### Crystals of two elements screened for a target density

A crystal with a density of 12.71 g/cm³ (tolerance 0.40 g/cm³) is sought among 10 crystals of two elements. Each candidate is calculated in turn, using PBE in the unnamed plane-wave code. Candidates and their mean atomic masses, known in advance:

<table>
<tr><th>candidate</th><th>mean atomic mass (u)</th></tr>
<tr><td>K4Ru (Pm-3m)</td><td>51.5</td></tr>
<tr><td>InAs3 (Fm-3m)</td><td>84.9</td></tr>
<tr><td>Hf4C (P2/m)</td><td>145.2</td></tr>
<tr><td>Ge5F (P6/mmm)</td><td>63.7</td></tr>
<tr><td>GaN (WC type)</td><td>41.9</td></tr>
<tr><td>KAl (Fd-3m)</td><td>33.0</td></tr>
<tr><td>W2O (P3m1)</td><td>127.9</td></tr>
<tr><td>Ge2S (I4/mmm)</td><td>59.1</td></tr>
<tr><td>Nb2B5 (Fd-3m)</td><td>34.3</td></tr>
<tr><td>Ta3Si (R-3)</td><td>142.7</td></tr>
</table>

Among crystals of two elements, earlier results indicate that a higher mean atomic mass mostly goes with a higher density. The choice of candidates was guided by this.

For InAs3, taken first, the density is found to be 6.77 g/cm³. Below target, hence a candidate with a higher mean atomic mass: Hf4C (mean atomic mass 145.2 u) gives 12.58 g/cm³. The crystal sought is therefore this one. No further candidates were examined.